### Setting pressure so that Si3N4 (I-43d) has the wanted minimum direct gap

PBEsol calculations in VASP 6.6.1 are used to find the pressure at which Si3N4 (I-43d) has a minimum direct gap of 4.162 eV, to within 0.004 eV. Calculations can be done at 0, 2, 4, 6 and 8 GPa only.

The first run, at 0 GPa, gives 4.129 eV. With the first run at one end of the range and its value too low, there is only one direction left to search. 4 GPa comes next and yields 4.175 eV. On a straight line through the last two runs, the target falls at about 2.9 GPa. The run at 2 GPa, closest to that, gives 4.153 eV. The target of 4.162 eV falls between the results of two adjacent settings, 2 GPa and 4 GPa. Both miss the tolerance, so the search stops without a match. The best available is 2 GPa at 4.153 eV. A linear estimate places the target at about 2.8 GPa.